Using PBE in VASP, I calculate the volume per atom of 11 crystals of space group P-6m2 one at a time until one gives 19.5 Å³ within 0.5 Å³.

I already have the mean atomic mass for every candidate, as listed here.

| candidate | mean atomic mass (u) |
|---|---|
| Hf5C3 | 116.1 |
| AlNi3 | 50.8 |
| CoRu3 | 90.5 |
| Si2Se | 45.0 |
| Al2O3 | 20.4 |
| GaSb3 | 108.8 |
| ScTa3F | 121.4 |
| BaZrO3 | 55.3 |
| Hf5F | 151.9 |
| NdAgO4 | 52.7 |
| In3B2As | 73.5 |

I chose candidates with this in mind: among crystals of space group P-6m2, earlier results show that the volume per atom is mostly larger where the mean atomic mass is higher. BaZrO3 comes first, and its volume per atom is 24.0 Å³. That is too high, so I take a crystal with a lower mean atomic mass next: Al2O3, with 20.4 u. It gives 11.5 Å³. A straight line through the last two results puts the target at a mean atomic mass of about 42.7 u. Of the remaining candidates, Si2Se comes nearest (45.0 u), and it gives 19.8 Å³. This crystal meets the target of 19.5 Å³, which ends the search.